Target: a shear modulus of 298.2 GPa, within 10.0 GPa, among 10 elemental crystals. Each candidate is calculated separately with MACE-MPA-0 in MACE 0.3.16.

Table: mean nearest-neighbour distance of the candidates, from earlier calculations.

| candidate | structure | mean nearest-neighbour distance (Å) |
|---|---|---|
| Au | hcp | 2.9369 |
| Fe | hcp | 2.4089 |
| C | R-3 | 1.4876 |
| Tc | hcp | 2.7094 |
| Zr | fcc | 3.2067 |
| Be | hcp | 2.1950 |
| Si | I4_1/amd | 2.4909 |
| Sb | R-3m | 2.9325 |
| Ge | diamond | 2.4765 |
| Tc | fcc | 2.7490 |

In earlier results for elemental crystals, mean nearest-neighbour distance and shear modulus mostly move in opposite directions, with a larger mean nearest-neighbour distance corresponding to a lower shear modulus. Candidates are chosen accordingly. First, C is calculated, giving 453.7 GPa. Since the result exceeds the target, the search turns to Fe, whose mean nearest-neighbour distance is larger, at 2.4089 Å. Its result is 89.6 GPa. This is too low, so a crystal with a smaller mean nearest-neighbour distance is next: Be, with a mean nearest-neighbour distance of 2.1950 Å. It gives 132.9 GPa. Search ended without a match. From the results obtained and the search rule, the wanted crystal should have a mean nearest-neighbour distance between 1.4876 Å and 2.1950 Å. No untried candidate falls in this interval. Closest result: C, with 453.7 GPa.